## Going through crystals that contain manganese to match a transverse speed of sound

Let's search 11 crystals that contain manganese for one whose transverse speed of sound comes to 3.3 km/s, within 0.1 km/s, calculating one candidate at a time with r2SCAN in the unnamed code.

Earlier calculations have the volume per atom for all the candidates, listed below.

| candidate | structure | volume per atom (Å³) |
|---|---|---|
| MnZnF6 | Fm-3m | 13.72 |
| MnGaNiRh | Pmmm | 13.02 |
| MnFePd6 | Fm-3m | 14.59 |
| MnFeNi6 | Fm-3m | 11.00 |
| SrMnSeO6 | P312 | 12.52 |
| HfMnIrGe | F-43m | 14.62 |
| MnFePt6 | Fm-3m | 14.82 |
| MnCo2Si | Heusler | 10.88 |
| Mn3CdGe2 | P6/mmm | 17.45 |
| TiMnF6 | R-3 | 13.80 |
| Mn2CdReGe2 | Cccm | 17.81 |

Because earlier results for crystals that contain manganese show a larger volume per atom mostly paired with a lower transverse speed of sound, the volume per atom guides which candidate to try.

1. We start with HfMnIrGe, whose transverse speed of sound comes out as 2.5 km/s.
2. Below the target. Next is MnFeNi6, whose volume per atom is smaller at 11.00 Å³, giving 3.5 km/s.
3. From a straight line through the last two results, we'd want a volume per atom around 11.72 Å³. That points to SrMnSeO6 (12.52 Å³), with a result of 3.6 km/s.
4. Here the rule of thumb fails, since SrMnSeO6 ends up further from the target, so something besides the volume per atom plays a part. We're above the target, so we pick MnZnF6, whose volume per atom of 13.72 Å³ is larger. That gives 3.3 km/s.

This is the crystal that meets 3.3 km/s, and we stop.